Searching films with (11-20) faces for a target surface energy

Which of 10 films with (11-20) faces has a surface energy of 0.6 J/m², within 0.1 J/m²? The surface energy is calculated for one candidate at a time. The calculations use PBEsol in Quantum ESPRESSO.

Earlier calculations give the mean nearest-neighbour distance of each candidate. The table lists them.

| candidate | crystal structure | film | mean nearest-neighbour distance (Å) |
|---|---|---|---|
| Hg2AsI(11-20) | R3m | 4.5 Å | 2.598 |
| TiO(11-20) | WC type | 5.6 Å | 2.026 |
| NiPtTe2(11-20) | R3m | 3.9 Å | 2.486 |
| TiN(11-20) | WC type | 8.6 Å | 2.029 |
| NbCrAlC(11-20) | P-6m2 | 4.5 Å | 2.140 |
| Hg5Te3Se2(11-20) | R3m | 6.8 Å | 2.683 |
| MoP(11-20) | WC type | 9.6 Å | 2.403 |
| PdTeSe(11-20) | P3m1 | 3.9 Å | 2.533 |
| MgZnTe2(11-20) | R3m | 6.6 Å | 2.637 |
| NiS(11-20) | R3m | 18.8 Å | 2.198 |

The choice is guided by earlier results. In films with (11-20) faces, the mean nearest-neighbour distance and the surface energy mostly move in opposite directions. A larger mean nearest-neighbour distance points to a lower surface energy.

Start with Hg2AsI(11-20). The calculation gives 0.1 J/m². This lies below the target. A smaller mean nearest-neighbour distance should help. NiPtTe2(11-20) is taken next, with a mean nearest-neighbour distance of 2.486 Å. The result is 0.7 J/m². That is close enough to 0.6 J/m². So this crystal is the answer. It took two runs.